Which of 10 bismuth-doped crystals comes to a change in volume per atom of 1.07 %, give or take 0.10 %? To find out, PBE calculations in the unnamed code are run for one candidate at a time. Earlier calculations give the distance to the site's neighbours of each candidate, as listed in the table below.

| candidate | crystal structure | defect | mean distance to neighbours (Å) |
|---|---|---|---|
| GaAs | wurtzite | Bi-doped, −1.2% biaxial strain in the (0001) plane, cell of 72 atoms | 2.655 |
| Ca2SnO4 | Pbam | Bi-doped, cell of 28 atoms | 2.272 |
| Zr2HfTiO8 | Pm | Bi-doped, cell of 48 atoms | 2.333 |
| Cd2SeS | Pm | Bi-doped, cell of 32 atoms | 2.855 |
| Cu3AuSn4 | P2/m | Bi-doped, cell of 32 atoms | 2.866 |
| In2Ge2O7 | Fd-3m | Bi-doped, cell of 44 atoms | 2.231 |
| CdHgTeSe | R3m | Bi-doped, cell of 28 atoms | 2.863 |
| Mg2Hg2TeSe3 | P3m1 | Bi-doped, cell of 32 atoms | 2.864 |
| Zn3SeS2 | P3m1 | Bi-doped, cell of 48 atoms | 2.631 |
| Hf3TiN2 | Cc | Bi-doped, cell of 36 atoms | 2.605 |

Earlier results for bismuth-doped crystals show that those with a larger distance to the site's neighbours mostly have a smaller change in volume per atom, and this guides the choice of candidates.

The first candidate is Bi-doped In2Ge2O7, with a calculated change in volume per atom of 4.30 %. That is too high, so a crystal with a larger distance to the site's neighbours is chosen next: Bi-doped Cu3AuSn4, whose distance to the site's neighbours is 2.866 Å. It gives 1.05 %. This result lies within the tolerance, and the crystal is the one sought.